I looked for a crystal among 10 crystals that contain tantalum whose formation energy is 1.047 eV/atom to within 0.100 eV/atom, computing one at a time with RPA@r2SCAN in VASP 6.6.1. The crystal structures used here were relaxed with r2SCAN first.

Known mean atomic mass of each candidate:

| candidate | structure | mean atomic mass (u) |
|---|---|---|
| TaMo2N3 | R32 | 69.15 |
| KTaO3 | cubic perovskite | 53.61 |
| Mg2TaAlO6 | Fm-3m | 35.25 |
| Ta2Al3 | I4/mmm | 88.57 |
| TaN | WC type | 97.48 |
| TaWSi2C4 | P3m1 | 58.63 |
| TaWMo2N4 | Amm2 | 76.59 |
| TaC | rock salt | 96.48 |
| Ta3Nb | Fm-3m | 158.94 |
| TaGe | zinc blende | 126.79 |

Going by past results for crystals that contain tantalum, those with a higher mean atomic mass mostly show a higher formation energy, and the candidate is chosen accordingly.

I started with Mg2TaAlO6. Its formation energy comes out as -2.730 eV/atom. As the value fell short of the target, TaGe, whose mean atomic mass is higher at 126.79 u, was calculated next and gave 1.083 eV/atom. This crystal fits, so the search stops.